The search covers 12 crystals of space group P-42m. For each candidate, UPET calculates the shear modulus with PET-OMat-S. The target is 58.9 GPa, with a tolerance of 3.0 GPa.

The table below gives the known mean nearest-neighbour distance of each candidate. The values are taken from earlier calculations.

```
candidate   mean nearest-neighbour distance (Å)
Cu2AuAsS4                                 2.331
Cu2AuAsSe4                                2.450
AlGaIn2N4                                 1.998
Ta2SiGe4Pb                                2.522
ScAl2GaN4                                 1.953
Al5Ga2InN8                                1.932
Si14SnC                                   2.249
Al4SbAs2P                                 2.474
In4SbAsP2                                 2.652
MgZn2CdSe4                                2.534
Ga4Sb2AsP                                 2.514
Al4Sb2AsP                                 2.509
```

The choice of candidates is guided by earlier results for crystals of space group P-42m. In these, the shear modulus is mostly lower when the mean nearest-neighbour distance is larger. Ta2SiGe4Pb is calculated first. It gives 9.4 GPa. Since the value is too low, the next crystal needs a smaller mean nearest-neighbour distance. Si14SnC has a mean nearest-neighbour distance of 2.249 Å. Its calculated value is 56.8 GPa. The sought crystal has been found. No further candidates are checked.